Search among crystals that contain ruthenium for a crystal with the wanted density of states near the Fermi level

Which of these 14 crystals that contain ruthenium comes to a density of states near the Fermi level of 1.1 states/eV per atom within 0.1 states/eV per atom? Candidates are taken one at a time, with LDA calculations in SIESTA 5.4.2. The crystal structures had been relaxed beforehand with PBEsol.

The mean atomic mass of every candidate is already known and is listed below.

| candidate | structure | mean atomic mass (u) |
|---|---|---|
| Co3Ni2IrRu2 | Pmmm | 86 |
| IrRu | R-3m | 147 |
| Sr2HfRuO6 | I4/m | 55 |
| NbAl4Ru5 | P4/m | 71 |
| VRuN | P4/nmm | 55 |
| Sr2RuSnO6 | C2/m | 49 |
| NiIrRu | I4mm | 117 |
| RuPbO3 | cubic perovskite | 71 |
| NiCu3Ru | I4mm | 70 |
| HfRuSn2O6 | I4/m | 61 |
| SrRuO3 | Cmcm | 47 |
| MgZrGaRu | F-43m | 72 |
| Ba2TaRuO6 | P4/mmm | 65 |
| Nb2Co3Ru3 | P-4m2 | 83 |

Previous results suggest that, for crystals that contain ruthenium, the density of states near the Fermi level is mostly higher where the mean atomic mass is higher. Candidates are picked with this in mind.

1. The calculation for NbAl4Ru5, the first candidate, gives 0.6 states/eV per atom.
2. That is too low, so a crystal with a higher mean atomic mass is next: NiIrRu, whose mean atomic mass is 117 u. It gives 1.3 states/eV per atom.
3. Since that is too high, Co3Ni2IrRu2 is run next for its lower mean atomic mass (86 u). It gives 1.4 states/eV per atom.
4. Co3Ni2IrRu2 does not follow the rule of thumb: its result is further from the target. Mean atomic mass alone is not enough to guide the choice, and we go on. As the result is above the target, the next candidate should have a lower mean atomic mass. MgZrGaRu, at 72 u, comes out at 0.6 states/eV per atom.
5. On a straight line through the last two results, the target would lie at a mean atomic mass of roughly 81 u. Among the remaining candidates Nb2Co3Ru3 comes closest, with 83 u. It gives 1.1 states/eV per atom.

This is the crystal we were looking for, so the search stops here.